This part records a search among 11 crystals that contain titanium for a longitudinal speed of sound of 5.49 km/s, within 0.10 km/s. Each candidate was calculated on its own with SevenNet-l3i5 in SevenNet. Each candidate is listed below with its mean atomic mass, known in advance.

```
candidate           mean atomic mass (u)
Hf3Ti5N8 (P4/mmm)                  55.43
Ti2GaN (R3m)                       44.87
TiV4CN4 (P3m1)                     31.97
TiMoSi2 (Pmn2_1)                   50.00
NaTi2BiO6 (P4/mmm)                 42.37
Ca2ZrTiO6 (P4/mmm)                 31.52
Ti2SiGeO8 (Immm)                   27.04
Hf3TiC4 (R-3m)                     78.92
TiMo3 (P2/m)                       83.93
Ti3SiC4 (P-43m)                    27.47
Ti3NbN4 (Pm-3m)                    36.57
```

Among crystals that contain titanium, the earlier calculations mostly pair a higher mean atomic mass with a lower longitudinal speed of sound. I applied this rule only to crystals that contain titanium when choosing the next candidate.

The search began with Hf3Ti5N8, which gave a longitudinal speed of sound of 7.14 km/s.

The result was above the target, so the next run was Hf3TiC4, with its higher mean atomic mass of 78.92 u. It gave 6.60 km/s.

Too high. I picked TiMo3 next, with a higher mean atomic mass of 83.93 u, and obtained 5.50 km/s.

The value is close enough to 5.49 km/s, so this crystal is the one I wanted, found after three runs.